Finding the strain along [100] under uniaxial stress at which HfTi3O8 (Cmmm) has a desired density

Calculations with PBE in VASP were used to locate the strain along [100] under uniaxial stress at which the density of HfTi3O8 (Cmmm) came to 5.61 g/cm³, within 0.01 g/cm³. Only the settings -1, 0, +1 and +2 % were available for the calculations.

The search began at +2 %, which gave 5.49 g/cm³. The result was too low, so the next setting was taken on the side indicated by the relation that stretching a crystal usually lowers its density. +1 % was then calculated, giving 5.53 g/cm³.

A straight line through the last two runs reached the target at about -1.0 %. The nearest available setting, -1 %, gave 5.61 g/cm³. This met the target of 5.61 g/cm³ within the tolerance, completing the search after three runs.